The goal is the biaxial strain in the (001) plane at which Sc3Co2Ge3 (Cmcm) has a strain normal to the plane of −1.1 %, to within 0.2 %. Runs use PBEsol in Quantum ESPRESSO. Runs are only possible at the settings -2, -1, +1 and +2 %.

The search begins at +1 %, with a result of −0.8 %. The value so far is too high. Since a crystal that is stretched in a plane usually gets thinner across it, the next setting is +2 %, which gives −1.6 %. Between +1 % and +2 % there is no further setting, and the target −1.1 % lies between their results. Neither is within the tolerance. The closest result is −0.8 %, from +1 %. Interpolating linearly, the target would be met at about +1.4 %.